At which volume per atom does Si (diamond) attain a band gap of 0.76 eV (tolerance 0.01 eV)? This is addressed with revPBE+D4 calculations performed in VASP. Calculations are available only at the following settings: 19.612, 19.761, 20.568, 20.971 and 21.375 Å³.

An initial run at 19.761 Å³ gives 0.63 eV. Since the value is too low and its dependence on the setting is unknown, a second point at 19.612 Å³ is calculated: 0.62 eV. The linear estimate is 21.70 Å³. The nearest setting, 21.375 Å³, is calculated next and gives 0.76 eV. With this result inside the tolerance, the search concludes after three runs.

The table below lists every run in the sequence in which it was carried out.

```
volume per atom (Å³)  band gap (eV)
19.761                         0.63
19.612                         0.62
21.375                         0.76
```